We wish to identify which of 11 crystals that contain sodium comes within 2.0 GPa of a bulk modulus of 18.3 GPa. Each candidate is calculated separately in VASP with LDA. The following table gives the formation energy for every candidate. These values were obtained in earlier calculations.

| candidate | structure | formation energy (eV/atom) |
|---|---|---|
| NaInF4 | R-3m | -2.8156 |
| Na2Se | antifluorite | -1.0744 |
| NaPF4 | R-3m | -2.2665 |
| NaAlSeS | R3m | -0.9643 |
| NaLi3H4 | Pm-3m | -0.4279 |
| Cs2NaScF6 | Fm-3m | -3.5599 |
| Na3Pb2 | Cmmm | -0.1519 |
| Na2S | antifluorite | -1.1578 |
| NaVSeS | P-6m2 | -1.0748 |
| NaInO | P4/mmm | -1.1315 |
| NaBiF4 | R-3m | -2.7137 |

Within crystals that contain sodium, earlier results show that the bulk modulus is mostly lower when the formation energy is higher. This observation guides the choice that follows.

Our starting candidate is NaLi3H4, whose bulk modulus is found to be 35.7 GPa. The result exceeds the target. Following the rule of thumb, we move to a higher formation energy and calculate Na3Pb2, whose formation energy is -0.1519 eV/atom. The result is 19.3 GPa. Since the value lies within the tolerance, this is the crystal we set out to find. In total the search required two runs.